## Setting the lattice parameter c of La3YO6 (Pm) by variation of share of La replaced by Lu

The question addressed was at what share of La replaced by Lu the lattice parameter c of La3YO6 (Pm) would be 6.1290 Å, with a tolerance of 0.0200 Å. It was answered by a series of LDA calculations in VASP. Runs were possible only at the following settings: 0, 33.3, 66.7 and 100 %.

At 33.3 %, the initial calculation yielded 6.5438 Å.

Being too high, the result called for a second run, since one run alone did not indicate the direction. At 66.7 %, the value was 6.3979 Å.

Although the previous step moved towards the target, it fell short, and a run at 100 % followed. The result was 6.1244 Å.

As this was within the tolerance, the search stopped at that point.